## Tuning the density of ZnPbI4 (P3m1) through the biaxial strain in the (0001) plane

The aim of this part of the work was to locate the biaxial strain in the (0001) plane for which the density of ZnPbI4 (P3m1) equals 6.219 g/cm³ within a tolerance of 0.020 g/cm³. The calculations were carried out with CHGNet 0.3.0+D3(BJ) in the chgnet package. Since runs are possible only at -2.4, -1.2, 0, +1.2 and +2.4 %, the answer is restricted to these values.

We began at 0 %, where the calculation yields 6.060 g/cm³. It is known that stretching a crystal usually lowers its density. As the current result was too low, this pointed to -1.2 % as the next setting, and the run there gave 6.142 g/cm³. The straight line defined by the last two results crosses the target at approximately -2.3 %, so the next run was made at -2.4 %, the nearest available setting. It yields 6.224 g/cm³. The result is thus within the tolerance, and the search concluded after three runs in total.